Searching crystals that contain gallium for a target elastic constant C13

Which of 8 crystals that contain gallium has an elastic constant C13 of 95.1 GPa, within 3.0 GPa? The elastic constant C13 is calculated for one candidate at a time. The calculations use PET-OMAD-S+D3(BJ) in UPET 0.3.1. The mean nearest-neighbour distance of every candidate is known from earlier calculations. Here they are.

```
candidate    structure  mean nearest-neighbour distance (Å)
AlGa2Sb3          P3m1                                 2.62
LiGaSe2          P-3m1                                 2.60
AlGaInN3          P3m1                                 1.94
AlGa2As2N        I-4m2                                 2.22
AlGa2As3          P3m1                                 2.43
AlGa2N3           P3m1                                 1.91
AlGa2In3As6      P-4m2                                 2.49
AlGa2P3           P3m1                                 2.34
```

The choice is guided by earlier results. In crystals that contain gallium, the mean nearest-neighbour distance and the elastic constant C13 mostly move in opposite directions. A larger mean nearest-neighbour distance points to a lower elastic constant C13.

The first calculation is for AlGa2P3. It gives an elastic constant C13 of 46.3 GPa. The value falls short. So the search moves to a smaller mean nearest-neighbour distance. Next is AlGa2N3, with 1.91 Å. It yields 92.6 GPa. That is close enough to 95.1 GPa. So this crystal is the answer. It took two runs.